**Finding the biaxial strain in the (001) plane that gives Si2SnO6 (C2) a chosen density**

The density of Si2SnO6 (C2) is to be brought to 3.57 g/cm³, within 0.01 g/cm³, by choosing the biaxial strain in the (001) plane. PBEsol calculations in VASP 6.6.1 are used. The possible settings are -2.25, -1.5, -0.75 and 0 %. Values between them were not calculated.

The search starts at -2.25 %. This gives 3.66 g/cm³. The last result was too high. In general, stretching a crystal usually lowers its density. This led to -1.5 % as the next setting, with a result of 3.62 g/cm³. A straight line through the last two runs reaches the target at about -0.56 %. The nearest available setting is -0.75 %. It gives 3.57 g/cm³. The value is within the tolerance of the target, so the search stopped.

The runs are collected in the table below. They are listed in the order in which they were carried out.

```
strain (%)  density (g/cm³)
-2.25                  3.66
-1.5                   3.62
-0.75                  3.57
```